We look among 10 crystals of space group I-4m2 for one with a band gap of 1.4 eV, to within 0.1 eV. Each candidate is calculated separately with PBE+D3 in CP2K. The candidates and their known mean atomic mass are listed below.

```
candidate   mean atomic mass (u)
Ga3As2P                     65.0
Al3Ga4As6P                  60.0
LaGa3Ag                     91.2
Ga3As2N                     62.2
Al2GaAs2P                   50.8
Cd2HgTe2Se                 126.6
Cd4SbBr2N                   93.2
Ga4InN5                     46.4
MgCd2Se3                    81.0
GaIn2P3                     65.4
```

Earlier results for crystals of space group I-4m2 show that those with a higher mean atomic mass mostly have a smaller band gap. We use this to guide the choice of the next candidate.

1. First up is GaIn2P3, with a calculated band gap of 0.7 eV.
2. Since the value is too low, the next choice is Al2GaAs2P, whose mean atomic mass of 50.8 u is lower. It yields 1.3 eV.

That meets the requirement, and this crystal is the one the search was after. The search took two runs.